We look for the pressure that gives MgPbS2 (P3m1) a band gap of 1.02 eV, within 0.02 eV, using optB86b-vdW calculations in VASP. The settings that can be run are 0, 2, 4 and 8 GPa, and nothing in between.

The search begins at 0 GPa, which gives 1.13 eV.

Since the starting setting was an extreme one and its result came out too high, the search can only move in one direction. Trying 2 GPa gives 1.03 eV.

The target of 1.02 eV is now met within the tolerance, and the search is complete.